The volume per atom of InCuSn2O6 (Pmm2) is to be brought to 13.752 Å³, within 0.020 Å³, by adjusting the strain along [001] under uniaxial stress. Each run is a PBEsol calculation in the unnamed code. The settings open to calculation are restricted to -2.4, -1.2, 0, +1.2 and +2.4 %.

A first run at +2.4 % gives 14.085 Å³.

Given that stretching a crystal usually gives it more volume, a value that is too high points towards 0 %. The run at that setting gives 13.857 Å³.

Linear estimation from the last two runs suggests -1.1 %. Taking the nearest available setting, -1.2 %, one obtains 13.739 Å³.

This falls within the tolerance of the target, so the search ends.